This workflow looks for the pressure that brings the mean nearest-neighbour distance of NbGe2B (R3m) to 2.3402 Å, allowing a deviation of 0.0030 Å, and answers the question with SevenNet-0 calculations in SevenNet. Runs are possible only at the following settings: 0, 5, 10, 15 and 20 GPa.

The search begins at 0 GPa, where the calculation gives 2.3961 Å. It is known that pressure usually brings the atoms closer together. With the value so far too high, the workflow continues on the side this indicates and calculates 10 GPa, which yields 2.3569 Å. Following a straight line through the previous two runs, the target should lie near 14.3 GPa. The nearest setting that can be used is 15 GPa, and it yields 2.3412 Å. This meets the target within the allowed tolerance, and the search ends with three runs in total.

All of these runs are collected in the following table, in the sequence in which they were carried out.

| pressure (GPa) | mean nearest-neighbour distance (Å) |
|---|---|
| 0 | 2.3961 |
| 10 | 2.3569 |
| 15 | 2.3412 |